One of 10 crystals of four elements is wanted with a maximum zone-centre phonon frequency without LO shift of 326.6 cm⁻¹, within 10.0 cm⁻¹. Candidates are calculated one at a time with PET-MAD-S 1.6, using UPET 0.3.1. Each candidate's bulk modulus has been calculated before, and those values are collected below.

```
candidate    structure  bulk modulus (GPa)
Y2ScInN4          P2/m               168.4
In2BSb2As           Pm                56.7
Hf4TiC2N3          R3m               224.0
TaNbCu6Te8       P-42m                33.9
Mg2MoAs2F        P-6m2                75.7
BaHfBiAs           R3m                55.5
HfTi2NbN4         P4mm               233.5
Ga6Sb3As2P          Cm                57.4
In5Sb2As2P         R3m                51.0
SrCa3Zn2As4       Amm2                37.9
```

The choice is guided by a trend seen in earlier results for crystals of four elements: those with a higher bulk modulus mostly have a higher maximum zone-centre phonon frequency without LO shift as well.

The first candidate is HfTi2NbN4, and its maximum zone-centre phonon frequency without LO shift comes out at 599.6 cm⁻¹. That is too high, so the next candidate should have a lower bulk modulus: Ga6Sb3As2P, with 57.4 GPa. It gives 326.4 cm⁻¹. This result is close enough to the target of 326.6 cm⁻¹, which makes this crystal the one sought.